The question is at which biaxial strain in the (0001) plane the minimum direct gap of Hf4SeS7 (P3m1) reaches 0.787 eV, within 0.010 eV. This is answered by calculations with PBE+D3(BJ) in VASP 6.6.1. Only a fixed set of settings can be used for the runs, namely -2.25, -1.5, -0.75 and 0 %.

Starting at 0 %, the result is 0.906 eV. -0.75 % was taken next, giving 0.895 eV. This follows because the first run, made at an extreme setting, was too high, so only settings on one side were left.

Moving in the same direction, a run at -1.5 % was made, since the last step did not go far enough. It yields 0.783 eV. The run at -1.5 % gives 0.783 eV, which is within the tolerance. The search is therefore complete after three runs. An interpolation between the calculated points places exactly 0.787 eV at roughly -1.473 %.